This search asks which of 12 sheets that contain molybdenum has a minimum direct gap of 1.844 eV, within 0.030 eV. We calculate the minimum direct gap with r2SCAN+D3(BJ) in VASP, one candidate at a time. Earlier calculations give the mean nearest-neighbour distance of each candidate, listed below.

| candidate | form | mean nearest-neighbour distance (Å) |
|---|---|---|
| CdMoTeO6 | single layer | 1.86 |
| MoSeS | 5 layers | 2.45 |
| W2MoSe2S4 | single layer | 2.43 |
| WMo2Se3S3 | single layer | 2.44 |
| WMoSe4 | single layer | 2.53 |
| MoTeS | single layer | 2.52 |
| Mo2TeSe2S | 2 layers | 2.49 |
| W2MoSeS5 | single layer | 2.41 |
| W3MoTeS7 | 2 layers | 2.43 |
| W2MoSe3S3 | single layer | 2.44 |
| WMo3Se4S4 | 2 layers | 2.44 |
| WMoTeSe3 | 2 layers | 2.56 |

For sheets that contain molybdenum, earlier results link a larger mean nearest-neighbour distance to a smaller minimum direct gap in most cases, and the choice of the next candidate follows this trend.

We start with WMo3Se4S4, whose minimum direct gap comes out as 1.130 eV.

That is too low, so the next candidate has a smaller mean nearest-neighbour distance: W2MoSeS5, at 2.41 Å. It gives 1.847 eV.

The result falls within the tolerance of the target, so this crystal is the one sought, found after two runs.